## Search over share of Rb replaced by Na for a target density in Rb (bcc)

Calculations with PET-OMat-S in UPET 0.3.1 were run to find the share of Rb replaced by Na that brings the density of Rb (bcc) to 1.52 g/cm³, within 0.02 g/cm³. Only the following settings are available for the runs: 0, 50, 75 and 100 %.

The first run, at 50 %, gives 1.46 g/cm³. This is below the target, and one run does not show which way to go, so a second run is made at 100 %. It gives 1.03 g/cm³. The last step went the wrong way, so the next run is at 0 %, on the other side. It gives 1.57 g/cm³. Neither 0 % nor 50 % comes within the tolerance, although their results enclose 1.52 g/cm³ and no setting lies between them. Of the two, 0 % is closer, with 1.57 g/cm³. Interpolating linearly gives about 23 % as the point where 1.52 g/cm³ would be reached.